Matching a target entropy at 298 K within crystals of three elements

The aim is to find, among 11 crystals of three elements, a crystal with an entropy at 298 K of 43.5 J/(K·mol of atoms), to within 1.0 J/(K·mol of atoms). Each candidate is calculated in turn with PET-OMAD-S in UPET. I start from the volumes per atom of the candidates, which earlier calculations provide:

```
candidate  structure  volume per atom (Å³)
CaPb3Se4       Pm-3m                27.801
MgCdTe2         P3m1                33.805
HfTa3C4        Pm-3m                11.201
SiGe2Pb        P-4m2                25.930
SnSiO4        I4_1/a                 9.762
CuBS2          I-42d                13.753
ScGaPd2      Heusler                15.572
Al8Ru3Os        Immm                13.693
LaY3S4         Pm-3m                21.456
Ta2AlB6         R-3m                 8.896
Sc2InN3         P3m1                14.596
```

Guide for the choice: in earlier results for crystals of three elements, crystals with a larger volume per atom have mostly had a higher entropy at 298 K. The first candidate is Sc2InN3, and its entropy at 298 K comes out as 18.9 J/(K·mol of atoms). Below the target, so the next candidate should have a larger volume per atom. MgCdTe2, at 33.805 Å³, gives 43.5 J/(K·mol of atoms). This crystal meets the target, which ends the search after two runs.